At what biaxial strain in the (0001) plane does the minimum direct gap of BN (wurtzite) come to 10.32 eV? A result within 0.02 eV is accepted, and each run is made with G0W0@PBE in VASP. The calculations were performed on structures previously relaxed with PBE. Calculations can be carried out at the following settings only: -0.75, 0, +0.75 and +1.5 %.

The first run, at 0 %, gives 10.15 eV. As the result lies too low and one run gives no direction, a second calculation is carried out at +1.5 %. It yields 9.92 eV. A straight line through the last two runs reaches the target at about -1.11 %. The nearest available setting is -0.75 %, which gives 10.31 eV. Since this lies within the tolerance, no further run is needed.